The density of 10 crystals that contain silver is calculated one by one with PBEsol in Quantum ESPRESSO until one comes to 8.15 g/cm³ within 0.30 g/cm³. Known values of mean atomic mass for all candidates:

```
candidate  structure  mean atomic mass (u)
Li2NbAgS4      P-42m                    43
InAg2Au        P-6m2                   132
InAg3Au           Cm                   127
AlAg            R-3m                    67
Li2AgN        P4/mmm                    34
Ag2Te         P2_1/c                   114
CoCuAg2         Ama2                    85
LiCdAg6       P4/mmm                    96
MnCoAgGe       F-43m                    74
Al3Cu2Ag        P2/m                    53
```

Among crystals that contain silver, a higher mean atomic mass has mostly gone with a higher density in earlier results. The choice of the next candidate relies on this, within crystals that contain silver only.

Starting with InAg3Au, the calculated density is 11.81 g/cm³.

Too high: the search moves to a lower mean atomic mass, choosing CoCuAg2 (85 u). The result is 10.05 g/cm³.

A linear estimate through the last two points gives a mean atomic mass of about 40 u, so Li2NbAgS4, at 43 u, is next. It yields 2.67 g/cm³.

A straight line through the last two results puts the target at a mean atomic mass of about 74 u. MnCoAgGe comes nearest among those left (74 u) and gives 9.06 g/cm³.

Linear estimate: a mean atomic mass of about 70 u. The nearest remaining candidate, AlAg (67 u), gives 6.91 g/cm³.

The search did not find the wanted crystal. Its mean atomic mass should fall between 67 u and 74 u, going by the rule followed and the results from five runs. No candidate left untried lies in that interval. The closest result was for MnCoAgGe, with 9.06 g/cm³.